Here I look among 16 crystals that contain germanium for one with a minimum direct gap of 2.265 eV within 0.100 eV, calculating each candidate in turn with r2SCAN+D3(BJ)-ATM in the unnamed code. I did not relax the structures again, as this had been done beforehand with r2SCAN.

Below is the mean atomic mass of every candidate, known before the search.

| candidate | structure | mean atomic mass (u) |
|---|---|---|
| La2SiGeO7 | Cm | 44.6 |
| Mg2SiGeO6 | C2/m | 24.5 |
| ScGaSiGeO7 | P1 | 29.8 |
| Mg2GeSnO6 | C2/m | 33.6 |
| Sc2Ge2O7 | C2/m | 31.6 |
| Ge2SiN4 | Cc | 32.8 |
| K2GeF6 | P-3m1 | 29.4 |
| Si2GeSnO8 | P1 | 31.3 |
| Ca4GeN4 | P2_1/c | 32.1 |
| BeAg2GeS4 | I-4 | 53.2 |
| GeSe2 | I-42d | 76.9 |
| Ga2SiGeO7 | Cm | 32.0 |
| ZrHf2GeO8 | R3m | 54.1 |
| Si5GeN8 | I-4 | 23.2 |
| Mg2TiGeO6 | C2/m | 26.5 |
| In2SiGeO7 | Cm | 40.2 |

I choose using a trend from earlier results for crystals that contain germanium: where the mean atomic mass is higher, the minimum direct gap is mostly smaller.

First I calculate La2SiGeO7: 4.947 eV. The result is above the target. Next I try GeSe2, whose mean atomic mass is higher (76.9 u), and obtain 2.237 eV. With 2.237 eV, GeSe2 is close enough to 2.265 eV. The search took two runs.